Picking a crystal from crystals of space group Cm by its effective hole mass

The task is to pick out, among 11 crystals of space group Cm, one with an effective hole mass of 0.51 mₑ, within 0.10 mₑ. Each candidate is calculated in turn with revTPSS in VASP. The geometry of each crystal came from an earlier relaxation with r2SCAN, a method other than the one used for the values here. Each candidate's band gap has been calculated before, and those values are collected below.

| candidate | band gap (eV) |
|---|---|
| Zn3Cd5Se4S4 | 0.92 |
| Al2Ga3InP6 | 1.45 |
| In4Br3Cl | 1.07 |
| In4BrCl3 | 1.13 |
| Al2Ga3InAs6 | 0.72 |
| Sc5AlInN7 | 0.78 |
| Mg5Zn3Se4S4 | 2.12 |
| Ti2SnPb3O9 | 2.39 |
| Sc2Cd3SnO8 | 1.12 |
| TaNb3N4 | 0.40 |
| TaNbAl2O8 | 3.80 |

In earlier calculations on crystals of space group Cm, a larger band gap has mostly been accompanied by a larger effective hole mass, which gives the search a sensible direction.

1. For Al2Ga3InP6, the first crystal tried, the result is 0.33 mₑ.
2. Being too low, the result points towards a larger band gap, so Mg5Zn3Se4S4 is tried next. Its band gap is 2.12 eV, and it yields 0.55 mₑ.

Mg5Zn3Se4S4 delivers 0.55 mₑ, within range of 0.51 mₑ, which brings the search to an end.